**Adjusting biaxial strain in the (001) plane to obtain a given minimum direct gap for BaTiO3 (Amm2)**

At which biaxial strain in the (001) plane does the minimum direct gap of BaTiO3 (Amm2) reach 2.43 eV, within 0.01 eV? Calculations with PBEsol in VASP are used to answer this. Calculations are available at -2.4, -1.6, -0.8 and 0 % and at no other settings.

The first run, at -1.6 %, gives 2.37 eV. The value falls short of the target, but one run alone does not reveal which way the setting should change. A second run at -2.4 % gives 2.31 eV. Drawing a straight line through the two latest points, one expects the target at roughly -0.80 %. At -0.8 %, the nearest setting available, the calculation gives 2.42 eV. Here the result agrees with the target of 2.43 eV to within the tolerance, and the search closes after three runs.